**Tuning the density of GaIn2Sb2As (Pmn2_1) by strain along [100] under uniaxial stress**

This memo records a search for the strain along [100] under uniaxial stress at which GaIn2Sb2As (Pmn2_1) reaches a density of 5.59 g/cm³, give or take 0.01 g/cm³. All runs use r2SCAN in VASP 6.6.1. For this check, calculations are possible at -1.2, 0, +1.2 and +2.4 % only, and I cannot add intermediate settings.

My first setting was 0 %, which gives 5.56 g/cm³. Status: the value is too low. From physics, stretching a crystal usually lowers its density. I therefore ran -1.2 % next, which returned 5.59 g/cm³. This is close enough to the target of 5.59 g/cm³, and the search ends after two runs.